The question is at which pressure the lattice parameter b of AlB3N4 (Imm2) reaches 11.3346 Å, within 0.0400 Å. We answer it with MACE-MPA-0+D3(BJ) calculations in MACE 0.3.16. Keep in mind that the calculations are available at 0, 1.5, 3, 4.5 and 6 GPa and at no other settings.

We start at 0 GPa. This gives 12.2166 Å. At this point the result is too high. It is known that pressure usually shortens the lattice parameters. Following that, the next run uses 3 GPa, and the value there is 11.6736 Å. A straight line through the last two runs reaches the target at about 4.9 GPa. The nearest available setting is 4.5 GPa, which gives 11.5058 Å. The last two runs suggest, by a straight line, a setting of about 6.0 GPa. At 6 GPa, the closest available, the result is 11.3474 Å. This falls inside the tolerance, so no further runs are needed. In total the search took four runs.